For MgZnCd2S4 (Cm), the question is which thickness of a film with (010) faces yields a minimum direct gap of 2.174 eV, within 0.030 eV. The answer is sought through PBEsol calculations performed with Quantum ESPRESSO 7.5. Only the settings 4, 6, 8 and 10 Å are accessible to the calculations.

Starting at 4 Å, the value obtained is 2.760 eV. An extreme setting was used for the first run, and the resulting value exceeded the target. The remaining settings all lie on one side of it. Of these, 6 Å came next and gave 2.425 eV. Moving further in the same direction, the next run is made at 8 Å, with the result 2.314 eV. The last step went in the right direction but not far enough, so 10 Å is tried next. It gives 2.161 eV. This meets the target within the tolerance. The search concludes after four runs.